## Screening of crystals that contain phosphorus for a target Young's modulus

Calculations with PET-MAD-S 1.6+D3(BJ) in UPET are performed on one candidate at a time to find which of 10 crystals that contain phosphorus has a Young's modulus of 83.86 GPa, within 2.00 GPa.

The following table lists the candidates together with their formation energy, taken from earlier calculations.

```
candidate	formation energy (eV/atom)
Ga3In3Sb2P4 (Cm)	-0.3028
Al5SbAs3P (R3m)	-0.5091
TaNbP2 (P1)	-1.1072
Al3SbAsP (Imm2)	-0.4614
In4SbAsP2 (P-4m2)	-0.2941
AlIn4Sb2P3 (R3m)	-0.2792
In4SbAsP2 (Pmm2)	-0.2932
Al4AsP3 (P-43m)	-0.6819
Al2In2SbP3 (Amm2)	-0.3770
AlGa4Sb3AsP (P1)	-0.3015
```

The choice of candidates was guided by earlier results for crystals that contain phosphorus, according to which those with a higher formation energy mostly show a lower Young's modulus.

1. A value of 114.99 GPa is found for the first candidate, Al4AsP3.
2. The result lies above the target. Accordingly, Al5SbAs3P, whose formation energy of -0.5091 eV/atom is higher, is calculated next and gives 95.06 GPa.
3. A straight line through the last two results places the target at a formation energy of about -0.4120 eV/atom. Of the remaining candidates, Al2In2SbP3 comes nearest (-0.3770 eV/atom) and gives 82.20 GPa.

This crystal meets the target within the tolerance and is thus the one being looked for.